Ba2ZrRuO6 (P4/mmm): reaching a target density by varying the biaxial strain in the (110) plane

Using UPET with PET-OMat-S, we search for the biaxial strain in the (110) plane at which the density of Ba2ZrRuO6 (P4/mmm) equals 6.49 g/cm³ to within 0.01 g/cm³. For this question, results are available only for -1.5, -0.75, 0, +0.75 and +1.5 %.

We begin at -0.75 %, which gives 6.61 g/cm³. The result is too high. Physics helps with the next choice here: stretching a crystal usually lowers its density. Following this, we move to 0 %, which gives 6.55 g/cm³. If we draw a straight line through the last two results, it meets the target near +0.75 %. We therefore run at +0.75 %, the closest available setting, and obtain 6.49 g/cm³. This is within the tolerance, so the search ends here.

To close, the runs are set out below in the sequence in which they were done.

```
strain (%)  density (g/cm³)
-0.75                  6.61
0                      6.55
0.75                   6.49
```